This example shows how to search for the biaxial strain in the (001) plane that brings the band gap of ZnCdTe2 (P-4m2) to 0.786 eV, within 0.020 eV. Each run is an LDA calculation in GPAW. We are limited to a fixed set of settings here, namely 0, +1.2, +2.4 and +3.6 %, so no other values can be chosen.

We begin at +3.6 %, which gives 0.748 eV. Our first run sat at one end of the range of settings, and the value it gave was too low. The only way forward is towards the other end, so we try +1.2 % next and obtain 0.865 eV. The last two runs define a straight line, which crosses the target near +2.8 %. The closest setting on offer is +2.4 %. It gives 0.832 eV. The settings +2.4 % and +3.6 % are neighbours, and the target of 0.786 eV lies between their results, but neither result is within the tolerance. The closest is +3.6 %, with 0.748 eV. A straight line between the two results would reach the target at about +3.1 %.